**A search of crystals of space group P4/mmm for a given density**

The target is a density of 5.63 g/cm³, within 0.30 g/cm³. The candidates are 12 crystals of space group P4/mmm. They are calculated one after the other with MACE-MPA-0 in MACE.

The following table gives the mean atomic mass, known in advance, for all candidates:

```
candidate,mean atomic mass (u)
NbW3C4,87
ZrZnSeO2,54
KMg4As2P,40
Hf2VRu,127
Ba2HfVO6,60
LaMgNO,48
TiCdCo6C2,54
SrCaTa2O6,59
SrZr2SnO6,48
SnPbB12,33
Ba2SrHf3O9,69
Li2PbAsN,62
```

Earlier work on crystals of space group P4/mmm links mean atomic mass to density. A higher mean atomic mass mostly comes with a higher density. The choice of candidates follows this.

The search begins with SnPbB12. The result is 5.18 g/cm³. This is too low. The next candidate should have a higher mean atomic mass. KMg4As2P, at 40 u, gives 2.67 g/cm³. With KMg4As2P, the value went the wrong way. The mean atomic mass alone does not decide the outcome. We go on. Since the result is too low, the next choice is Li2PbAsN, with a higher mean atomic mass of 62 u. The calculation gives 6.32 g/cm³. Drawing a straight line through the last two points gives a mean atomic mass near 58 u. SrCaTa2O6, at 59 u, is the nearest remaining choice. It yields 7.37 g/cm³. SrCaTa2O6 does not follow the rule of thumb. Its result lies further from the target. The mean atomic mass is clearly not the only factor, and the search goes on. Since the result is too high, the next choice is LaMgNO, with a lower mean atomic mass of 48 u. The calculation gives 5.34 g/cm³. The result matches the target within the tolerance. The search ends with this crystal after five runs.